At which biaxial strain in the (010) plane does the strain normal to the plane of MgGeN2 (P2_1/c) come to -1.938 %, within 0.200 %? This was determined from PBEsol calculations in GPAW. Only the settings -2, -1, +1 and +2 % are accessible in the present set of runs.

At -1 %, the initial calculation yields 1.072 %.

At this stage the result was too high. It is known that a crystal that is stretched in a plane usually gets thinner across it, so +2 % was chosen next, giving -1.987 %. The result agrees with the target of -1.938 % within the tolerance, so the search stopped here.